Thickness of a film with (010) faces as a handle on the band gap of Ag2S (Cmcm)

At which thickness of a film with (010) faces does the band gap of Ag2S (Cmcm) reach 2.750 eV, to within 0.050 eV? We answer this with r2SCAN calculations in VASP. Only the settings 3.5, 6.9, 10.4 and 13.9 Å are available for runs.

We start at 10.4 Å and obtain 1.721 eV. We are below the target and cannot yet tell which way to move, so we run at 3.5 Å. The result is 2.716 eV. This meets the target of 2.750 eV within the tolerance, so no further runs are needed. In total the search took two runs.